A lattice parameter c of 7.26 Å, within 0.01 Å, was sought for Be5CdTe6 (P31m) by varying the share of Be replaced by Mg. All runs were performed with PBEsol in the unnamed code. The settings available for the runs are limited to 0, 20, 60, 80 and 100 %.

The first run, at 0 %, gave 6.67 Å. Since the first run, at the outermost setting, gave too low a value, only one direction was left open. Accordingly, 20 % was examined next, and 6.88 Å was obtained. According to a straight line through the two latest results, the target lies at about 56 %. At 60 %, the nearest possible setting, 7.21 Å was obtained. Continuing in the same direction, a run was made at 80 %, which yielded 7.28 Å. Between 60 % and 80 %, two neighbouring settings, the target of 7.26 Å is passed, but neither result lies within the tolerance. The nearer one belongs to 80 % and amounts to 7.28 Å. On a straight line between the two, the target would be reached at about 74 %.